## A target density of states near the Fermi level among crystals of space group Immm

The task is to find which of 10 crystals of space group Immm has a density of states near the Fermi level of 0.324 states/eV per atom, within 0.050 states/eV per atom. The density of states near the Fermi level is calculated for one candidate at a time, with PBE in SIESTA 5.4.2.

Earlier calculations provide the mean nearest-neighbour distance for each of the candidates, which we collect in the table below.

| candidate | mean nearest-neighbour distance (Å) |
|---|---|
| HfTi4N5 | 2.14 |
| Zr4HfN5 | 2.29 |
| Ti2Nb3CN4 | 2.17 |
| Pt2Ru | 2.73 |
| Ba2CuO3 | 2.23 |
| Pt2Os | 2.73 |
| Hf2TaC3 | 2.28 |
| Pt2W | 2.75 |
| In3Sb2N | 2.60 |
| MoB4 | 1.87 |

Within crystals of space group Immm, those with a larger mean nearest-neighbour distance have in earlier results mostly shown a higher density of states near the Fermi level, so the mean nearest-neighbour distance serves as a guide when choosing among the candidates.

The search starts with Pt2W, for which the result is 0.577 states/eV per atom. The value is too high. A smaller mean nearest-neighbour distance should help, so we take In3Sb2N, whose mean nearest-neighbour distance is 2.60 Å, and obtain 0.342 states/eV per atom. The search is thus finished after two runs, since this crystal is the one we set out to find.